The aim here is to find the thickness of a film with (001) faces that gives AlAu2 (I4/mmm) a work function of 4.79 eV, within 0.01 eV. I ran the calculations with r2SCAN in VASP 6.6.1. I took the crystal structures as relaxed with PBEsol and did not relax them again. The available settings are 4.4, 8.8, 13.1 and 17.5 Å. No runs are possible between or beyond these values.

At 4.4 Å, the first run gave 4.63 eV. My first run used a setting at one end of the available range, and its value was already too low. That left only the settings on one side, so I ran 13.1 Å next, which gave 4.79 eV. Since this lies within the tolerance, no further runs were needed. The search took two runs in total.